Here the question is at what share of N replaced by Sb the volume per atom of GaIn3N4 (Pm) comes to 18.03 Å³ within 0.90 Å³, and it is answered by PBEsol calculations run in the unnamed plane-wave code. At 0, 25, 50, 75 and 100 %, and at no other setting, runs could be performed.

A value of 33.02 Å³ is obtained in the first run, at 100 %. The first run was made at one end of the available range, and its result was too high. Only settings on one side of it therefore remain, and the next run uses 75 %, which gives 27.16 Å³. From a straight line through the two most recent results, the target should be met at roughly 36 %. At 25 %, the nearest available setting, the result is 17.53 Å³. That is close enough to 18.03 Å³, and the search concludes after three runs.

For reference, the runs discussed above are summarized below in chronological order.

| share replaced (%) | volume per atom (Å³) |
|---|---|
| 100 | 33.02 |
| 75 | 27.16 |
| 25 | 17.53 |